The task is to find which of 15 crystals that contain titanium has a formation energy of -1.67 eV/atom, to within 0.06 eV/atom. The formation energy is calculated for one candidate at a time with PBE in GPAW.

For each candidate, the mean nearest-neighbour distance from previous calculations is tabulated below.

<table>
<tr><th>candidate</th><th>structure</th><th>mean nearest-neighbour distance (Å)</th></tr>
<tr><td>Ti2MoN3</td><td>P-3m1</td><td>2.1259</td></tr>
<tr><td>TiTa7</td><td>P2/m</td><td>2.8599</td></tr>
<tr><td>TiCoSi2Ge2</td><td>R3m</td><td>2.4023</td></tr>
<tr><td>Zr2TiC3</td><td>P-3m1</td><td>2.2800</td></tr>
<tr><td>TiSnAs2Se2</td><td>Imm2</td><td>2.6127</td></tr>
<tr><td>Ti2CuS4</td><td>spinel</td><td>2.3161</td></tr>
<tr><td>Ti3CrFe4S8</td><td>P-3m1</td><td>2.4267</td></tr>
<tr><td>Hf4Ti2C3N3</td><td>Pm</td><td>2.2158</td></tr>
<tr><td>TiAlNiCu</td><td>P4mm</td><td>2.5431</td></tr>
<tr><td>TiO2</td><td>C2/m</td><td>1.8657</td></tr>
<tr><td>TiAl2Mo</td><td>P4/mmm</td><td>2.7625</td></tr>
<tr><td>ZrTiC</td><td>R3m</td><td>2.1848</td></tr>
<tr><td>HfTiGe2</td><td>Pmmn</td><td>2.6703</td></tr>
<tr><td>Ti6GaPb</td><td>Pm-3</td><td>2.6240</td></tr>
<tr><td>TiGe2SnO6</td><td>R3m</td><td>1.9620</td></tr>
</table>

Among crystals that contain titanium, a larger mean nearest-neighbour distance has generally gone with a higher formation energy in earlier results, and the search is steered accordingly. The first candidate is TiSnAs2Se2, with a formation energy of -0.37 eV/atom. Being too high, this points towards a smaller mean nearest-neighbour distance. The candidate Ti2MoN3, with a mean nearest-neighbour distance of 2.1259 Å, gives -1.18 eV/atom. Since the value is too high, the search moves to a smaller mean nearest-neighbour distance and takes TiGe2SnO6 (1.9620 Å), which yields -1.75 eV/atom. Search closed after three runs. On the results to date and the rule used to guide the search, the required crystal should have a mean nearest-neighbour distance between 1.9620 Å and 2.1259 Å. None of the candidates not yet tried falls within that range. The nearest result was that of TiGe2SnO6, at -1.75 eV/atom.